# Zn2CdHg2S5 (Imm2): finding the biaxial strain in the (010) plane for a given in-plane stress

Target: an in-plane stress of 0.65 GPa for Zn2CdHg2S5 (Imm2), within 0.10 GPa. Variable: biaxial strain in the (010) plane. Method: PET-MAD-S 1.6 in UPET. The set of possible settings is fixed. It consists of -1.5, -0.75, +0.75 and +1.5 %.

Start at -1.5 %. Result: -1.40 GPa.

Because more stretching needs more tensile stress and the current value is too low, the next setting to try is +0.75 %. This yields 0.71 GPa.

The target was 0.65 GPa. This result is within the tolerance, so the search ends.